### The minimum optical phonon frequency of crystals of space group P-4m2 that contain carbon: selection of a crystal with the wanted value

From 8 crystals of space group P-4m2 that contain carbon, a crystal with a minimum optical phonon frequency of 132.8 cm⁻¹, within 4.0 cm⁻¹, is to be found. Candidates are calculated singly with PBEsol in GPAW 26.7.0.

The table below lists the bulk modulus of every candidate, as obtained in earlier calculations.

```
candidate,bulk modulus (GPa)
TiSnC2,151
SiSnC2,176
TiVC2,196
SnPbC2,117
TiSiC2,190
GePbC2,139
Si2GeC,123
HfSiC2,176
```

Among crystals of space group P-4m2 that contain carbon, a higher bulk modulus has mostly been found together with a higher minimum optical phonon frequency in earlier calculations, and the search is guided accordingly.

1. TiSnC2 is calculated first, giving 163.2 cm⁻¹.
2. Since the value is too high, Si2GeC is calculated next for its lower bulk modulus of 123 GPa. The result is 133.3 cm⁻¹.

The crystal sought is thus identified after two runs.